**Screening crystals of four elements by effective electron mass**

13 crystals of four elements are candidates. Target effective electron mass: 0.380 mₑ, within 0.020 mₑ. Each is calculated in turn with PBEsol in ABINIT 10.8.3. Earlier calculations give the minimum direct gap of each candidate:

```
candidate   structure  minimum direct gap (eV)
ZrAl2PbO6      P4/mmm                    2.662
HfSi2GeO8       I-4m2                    1.635
RbScHf2O6      P4/mmm                    1.803
ScAlIn2N4        Cmmm                    1.063
Lu2AsPO8        I-4m2                    4.188
ZnAl4CdO8       F-43m                    3.273
Al2Ga2SiO8       C2/m                    3.376
Mg4SiSnO8        P3m1                    2.937
ZnCd5Se4S2       P3m1                    0.574
AlGaInAs3        Imm2                    0.436
B5SbAs2P2        Imm2                    0.342
AlIn2AsP2        P3m1                    0.625
GaInB2N4           Pm                    0.717
```

Among crystals of four elements, a larger minimum direct gap has mostly gone with a larger effective electron mass in earlier results. The choice follows this. Run 1 is ScAlIn2N4, with effective electron mass at 0.159 mₑ. The result is too low, so ZrAl2PbO6 follows, its minimum direct gap larger at 2.662 eV. Result 0.685 mₑ. The last two results, joined by a straight line, reach the target at a minimum direct gap of approximately 1.735 eV. The next candidate is therefore RbScHf2O6 (1.803 eV), giving 0.739 mₑ. Against the rule of thumb, RbScHf2O6 lies further from the target. Minimum direct gap is not the whole story. Continuing. To bring the result down, HfSi2GeO8 was tried, having a smaller minimum direct gap of 1.635 eV. It gives 0.388 mₑ. This crystal meets the target of 0.380 mₑ within tolerance. Search ends.